## Selection from point defects in crystals that contain arsenic by change in volume per atom

Which of 9 point defects in crystals that contain arsenic has a change in volume per atom of -0.58 %, within 0.08 %, is examined here with PET-OMAD-S+D3(BJ) in UPET, the change in volume per atom being calculated for one candidate at a time.

The following table lists the candidates together with their distance to the site's neighbours, taken from earlier calculations.

```
candidate   crystal structure                      defect  mean distance to neighbours (Å)
GaIn3AsP3                  Cm  Cd-doped, cell of 32 atoms                           2.4953
GaBAs2                    R3m  Si-doped, cell of 28 atoms                           2.3109
AlGa2As2P                Imm2  Sb-doped, cell of 30 atoms                           2.5669
MgSiAs2                 I-42d  Te-doped, cell of 32 atoms                           2.6902
In5As4P                   R3m  Ga-doped, cell of 30 atoms                           2.4522
Al4SbAs2P                  Pm                    12.5% Ge                           2.4196
AlGaIn2As4                R3m  Hg-doped, cell of 32 atoms                           2.5785
In7SbAs6                I-4m2                    7.14% Sn                           2.6957
Al4Sb2AsP               P-42m  Cd-doped, cell of 32 atoms                           2.6390
```

For point defects in crystals that contain arsenic, it is known from earlier results that the change in volume per atom is mostly larger where the distance to the site's neighbours is larger. This relation served as a guide in the search.

The search is begun with In7SbAs6 with 7.14% Sn, giving 0.30 %. The result lies above the target. Accordingly, Hg-doped AlGaIn2As4, whose distance to the site's neighbours of 2.5785 Å is smaller, is calculated next and gives 1.07 %. Against the expected trend, Hg-doped AlGaIn2As4 gives a value further from the target. Evidently the distance to the site's neighbours is not the sole factor, and further candidates are examined. To lower the result, a crystal with a smaller distance to the site's neighbours is selected: Si-doped GaBAs2 (2.3109 Å). Its calculation yields -0.56 %. The target of -0.58 % is reached within the tolerance, and the search was completed after three runs with this crystal.